Here the target is an entropy at 298 K of 45.39 J/(K·mol of atoms) for LaAgSb2 (P4/nmm), within 0.20 J/(K·mol of atoms), and the quantity we vary is the pressure. Calculations are done with PET-OMAD-S in UPET 0.3.1. Keep in mind that calculations are available only at 0, 2, 4 and 8 GPa, so the answer has to be one of these settings.

At 0 GPa, the first calculation yields 46.57 J/(K·mol of atoms). Result of the first run, at an extreme setting: too high. Settings on one side are therefore excluded, and 4 GPa is run next. It gives 44.03 J/(K·mol of atoms). Fitting a straight line to the last two results suggests 1.9 GPa. Rounding to the nearest available setting, we run 2 GPa and get 45.36 J/(K·mol of atoms). That is close enough to the target of 45.39 J/(K·mol of atoms), and the search ends after three runs.